The question is which biaxial strain in the (001) plane brings the density of Mg3Zn2CdO6 (Cm) to 4.55 g/cm³ within 0.01 g/cm³. I calculate this with PBEsol in SIESTA. I can give results for -2, -1, 0, +1 and +2 % only, since these are the settings at which runs are possible.

I start at 0 %, which gives 4.51 g/cm³. So far the result is too low, and stretching a crystal usually lowers its density. I therefore tried −1 % next and got 4.55 g/cm³. This is within the tolerance, so I stopped after two runs.